So here's the problem: for NiAs2 (Pnnm), what thickness of a film with (001) faces gives a mean nearest-neighbour distance of 2.2617 Å, to within 0.0010 Å? We'll work it out with PBEsol calculations in SIESTA. We can only run the calculation at a fixed set of settings, namely 3.6, 5.4, 7.1 and 8.9 Å.

Our first setting is 7.1 Å, and it gives 2.2757 Å. That's too high, but one run doesn't tell us which way to go, so we try 5.4 Å next. It gives 2.2715 Å. The last step helped but didn't get us there, so we push on to 3.6 Å, which gives 2.2614 Å. Since this is within the tolerance of the target value, there is no need for another run.